Zn3CdSeS3 (P3m1): mean nearest-neighbour distance as controlled by biaxial strain in the (0001) plane

Using PBEsol in VASP, the biaxial strain in the (0001) plane was adjusted from run to run to bring the mean nearest-neighbour distance of Zn3CdSeS3 (P3m1) to 2.3739 Å, within 0.0020 Å. The available settings are limited to 0, +1.5, +3 and +4.5 %.

The first run, at 0 %, gives 2.3614 Å.

The value so far is too low. Since stretching a crystal usually moves its atoms apart, the next run used +1.5 %, which gave 2.3731 Å.

This is within the tolerance of the target, so the search ends here.